The task is to find, among 12 crystals of space group Cmcm, a crystal with a mean nearest-neighbour distance of 1.5335 Å, give or take 0.0500 Å. Calculations with PBE, carried out in VASP, are made for one candidate after another.

Each candidate's mean atomic mass, known beforehand, appears in the table that follows.

```
candidate  mean atomic mass (u)
TaSi2                      79.0
CsInCl2                    79.7
Y2SiO5                     35.7
CaCuSO                     37.9
LiCuO                      28.8
CsKCl2                     60.7
Al6Re                      49.7
VPb3N3                    102.1
LiFeSi2                    29.7
SrPd                       97.0
CuBF4                      25.1
Li2AgAs                    49.2
```

In earlier results for crystals of space group Cmcm, a higher mean atomic mass has mostly been accompanied by a larger mean nearest-neighbour distance. We use this trend to decide which of the candidates to examine.

Our first calculation is for LiFeSi2, and it returns a mean nearest-neighbour distance of 2.3967 Å.

Because the last value is too high, the next candidate should have a lower mean atomic mass. CuBF4, at 25.1 u, is chosen and yields 1.5021 Å.

With that, the search is over, since this crystal matches the target within the tolerance after two runs.